### Target in-plane stress of SiSe2 (Ibam): scan over biaxial strain in the (100) plane

This search looked for the biaxial strain in the (100) plane at which SiSe2 (Ibam) had an in-plane stress of -0.5 GPa, within 0.1 GPa. All runs used PBE+D3(BJ) in ABINIT 10.8.3. Only the settings -1.5, -0.75, +0.75 and +1.5 % were accessible to the calculations.

We started at +1.5 %, which gave 0.8 GPa. The result was too high, and it is known that more stretching needs more tensile stress. The search therefore moved to +0.75 %, which gave 0.4 GPa. The last two runs, joined by a straight line, pointed to about -0.94 %. The next run was therefore made at -0.75 %, the nearest available setting, and gave -0.5 GPa. The value fell within the tolerance around the target of -0.5 GPa, which ended the search.